Among 11 crystals that contain sulfur, one with a mean nearest-neighbour distance of 2.5882 Å, within 0.0100 Å, was sought. Candidates were calculated one after another with PBE+D3(BJ), using the unnamed plane-wave code. The mean atomic mass was already known for each candidate and is listed below.

| candidate | mean atomic mass (u) |
|---|---|
| Bi3SbTe5S (Cm) | 142 |
| PtWTe2S2 (P-6m2) | 116 |
| NbMoSeS3 (P3m1) | 61 |
| Al8Se7S (Cm) | 50 |
| VPtS4 (P2/m) | 62 |
| Ga2Au2Se3S (P3m1) | 100 |
| Ti2TeSeS2 (Pm) | 61 |
| TaS2 (P6_3/mmc) | 82 |
| NbSeS (P-6m2) | 68 |
| Ga12Te9Se2S (P31m) | 91 |
| Sb4Se3S3 (P2/m) | 82 |

For crystals that contain sulfur, earlier results indicated that the mean nearest-neighbour distance was mostly larger where the mean atomic mass was higher. This rule guided the search.

The calculation for Ga12Te9Se2S, the starting candidate, gave 2.5292 Å. Too low. The search moved to a higher mean atomic mass and chose Ga2Au2Se3S, at 100 u, which gave 2.4814 Å. Contrary to the rule of thumb, Ga2Au2Se3S gave a value further from the target. The mean atomic mass alone did not decide the outcome. A candidate with a higher mean atomic mass was needed because the result was too low. PtWTe2S2, with 116 u, gave 2.5816 Å. The crystal therefore met the requirement, and the search stopped here.